We seek, among 15 crystals that contain indium, one with a mean nearest-neighbour distance of 2.94 Å (tolerance 0.04 Å). Candidates are calculated one by one with LDA in CP2K. The candidates are listed below with their mean atomic mass, which is known beforehand.

```
candidate   structure  mean atomic mass (u)
In2BiSb          P4mm                 140.1
AlInAs2         P-4m2                  72.9
GaIn3N4         P-43m                  58.8
InNi3Cu3Bi         Pm                  86.3
AlGa2InSb4        R3m                  96.0
Al2GaInN4       I-42m                  36.8
ScInGe2Te5       P3m1                 104.8
InGeSbTe4         R3m                 117.1
Sc3InB          Pm-3m                  52.1
In3BAs2P2        Pmm2                  70.9
GaIn4N5          Imm2                  59.9
Zn2InHg         F-43m                 111.5
AlGa2InP4          Pm                  50.6
GaIn3As4         P3m1                  89.2
Al5InAs6         C222                  58.3
```

Earlier results suggest that, for crystals that contain indium, a higher mean atomic mass usually comes with a larger mean nearest-neighbour distance, so we choose accordingly.

Starting with Al5InAs6, the calculated mean nearest-neighbour distance is 2.45 Å. Since the value falls short of the target, we choose a higher mean atomic mass: ScInGe2Te5 (104.8 u), which gives 2.87 Å. A linear estimate from the last two results gives a mean atomic mass of roughly 112.5 u. The closest remaining candidate is Zn2InHg, at 111.5 u, which gives 2.93 Å. This is the crystal we were looking for, so the search ends here.